The density of CoNiRu (P3m1) as a function of biaxial strain in the (0001) plane

Calculations with PBEsol in VASP 6.6.1 serve to establish the biaxial strain in the (0001) plane at which CoNiRu (P3m1) attains a density of 10.20 g/cm³, within 0.02 g/cm³. The available runs are restricted to the settings 0, +1, +2 and +3 %.

The initial run is made at 0 % and gives 10.50 g/cm³. The last value was too high. Because stretching a crystal usually lowers its density, the search continued at +2 %, where the value is 10.20 g/cm³. This lies within the tolerance, and the search is complete after two runs.